For ZnCdNF (P3m1), the mean nearest-neighbour distance is to be brought to 2.028 Å, within 0.001 Å, by choice of thickness of a film with (11-20) faces. Each run is a calculation with PBEsol in VASP. Runs can be carried out at 5.1, 6.8, 8.5 and 10.2 Å and at no other setting.

The search begins at 10.2 Å, where the value is 2.045 Å.

The first run lies at a limit of the range, and its result is too high. Only one direction is left. The run at 6.8 Å gives 2.028 Å. The result lies within the tolerance, and the search stops here, after two runs.